## Tuning the Debye temperature of GaIn3Sb2As2 (Pmm2) by share of In replaced by Al

The question is at which share of In replaced by Al the Debye temperature of GaIn3Sb2As2 (Pmm2) reaches 237.4 K, within 5.0 K. Calculations with PET-MAD-S 1.6 in UPET answer it. Only the settings 0, 33.3, 66.7 and 100 % are available for runs.

At 0 % the result is 224.1 K. The opening run used the extreme setting at one end. Its value lay below the target. The remaining candidates all lie on one side of it. Of these, 66.7 % comes next. It yields 273.1 K.

The last two runs define a straight line. It meets the target at about 18 %. At 33.3 %, the nearest setting, the value is 247.6 K. The settings 0 % and 33.3 % are neighbours among those available. The target of 237.4 K lies between their results. Neither result is within the tolerance. The closer of the two is 33.3 %, with 247.6 K. A straight line between the two results reaches the target at about 19 %.